Lattice parameter a of BaS2 (C2/c) as a function of share of S replaced by Se

We asked at which share of S replaced by Se the lattice parameter a of BaS2 (C2/c) reaches 9.74 Å, to within 0.02 Å, and answered this with PET-MAD-S 1.6 calculations in UPET 0.3.1. Only the settings 0, 25, 50, 75 and 100 % are accessible in these calculations.

At 50 %, the first calculation yields 9.62 Å. This falls short of the target. A second run, at 25 %, is needed to see which way the value moves, and it gives 9.50 Å. Fitting a straight line to the last two points gives an estimate of about 75 %. The next run is at the nearest available setting, 75 %, and gives 9.74 Å. This is within the tolerance of the target, and the search ends here.